### Setting the Fermi velocity of Cu2NF (P-4m2) through the choice of pressure

Task: find the pressure at which Cu2NF (P-4m2) has a Fermi velocity of 3.769 ×10⁵ m/s ± 0.010 ×10⁵ m/s, using PBE+D3(BJ) in GPAW 26.7.0. Geometries come from an earlier relaxation with r2SCAN. Only 0, 5, 10 and 15 GPa are available as settings for the runs.

At 0 GPa, the first result is 3.565 ×10⁵ m/s.

An extreme setting was tried first. Its result falls short of the target, which leaves settings on one side only. Next: 5 GPa, with 3.653 ×10⁵ m/s.

The linear estimate from the last two runs is about 11.6 GPa, so the next run is at 10 GPa, the closest available setting: 3.717 ×10⁵ m/s.

From a straight line through the last two points, the target lies at about 14.1 GPa. At 15 GPa, the nearest available setting, the run gives 3.768 ×10⁵ m/s.

The result is close enough to 3.769 ×10⁵ m/s, and the search ends here.